The question is which share of Si replaced by Sn brings the lattice parameter a of Si3Ge3N8 (C2) to 10.04 Å, within 0.03 Å. Calculations with PBE in VASP answer it. The set of possible settings is limited to 0, 33.3, 66.7 and 100 %.

First setting: 33.3 %. Result: 9.77 Å. The value is too low, and one run gives no direction. So the next run is at 66.7 %. It gives 10.03 Å. The value falls inside the tolerance. The search took two runs in all.